## Setting the volume per atom of CoPtO2 (R-3m) by variation of strain along [0001] under uniaxial stress

A search was made for the strain along [0001] under uniaxial stress that brought the volume per atom of CoPtO2 (R-3m) to 10.20 Å³, within 0.01 Å³, using calculations with r2SCAN in VASP 6.6.1. Only the settings -1.5, 0, +1.5 and +3 % were accessible to the calculations.

At 0 %, the initial calculation yielded 10.27 Å³. The current value was too high, and because stretching a crystal usually gives it more volume, the search turned to the side this implied. At -1.5 % the result was 10.21 Å³. This met the target of 10.20 Å³ within the tolerance, and no further runs were made.